We have 12 crystals that contain zirconium, and we want to find one with a formation energy of −1.05 eV/atom, within 0.08 eV/atom. The formation energy is calculated with PBEsol in Quantum ESPRESSO 7.5, one candidate at a time.

We already know the mean atomic mass of every candidate. It is shown in the table below.

| candidate | mean atomic mass (u) |
|---|---|
| ZrHf2TiS8 (I-42m) | 62.7 |
| ZrO2 (P4_2/nmc) | 41.1 |
| Zr10Ge7 (P-31m) | 83.6 |
| ZrCrN2 (P-3m1) | 42.8 |
| Zr2HfV2N5 (R-3m) | 53.3 |
| ZrHfSi2O8 (Immm) | 37.8 |
| Zr5HfN6 (Pmmm) | 59.9 |
| ZrHf2TaN4 (P3m1) | 85.6 |
| ZrHfCd2O6 (P4/mmm) | 59.1 |
| Zr6HfRuN8 (P2/m) | 58.7 |
| Mg2ZrHfO6 (I4/m) | 41.4 |
| ZrPt (Cmcm) | 143.2 |

Let us use what is already known about crystals that contain zirconium. For these crystals, earlier results show that a higher mean atomic mass mostly comes with a higher formation energy, and this helps us decide which candidate to try.

Our first choice is ZrHf2TaN4, and the calculation gives −1.75 eV/atom.

Too low. So the next pick has a higher mean atomic mass. ZrPt, with 143.2 u, gives −1.10 eV/atom.

That is within the tolerance, which means we have found the crystal we wanted.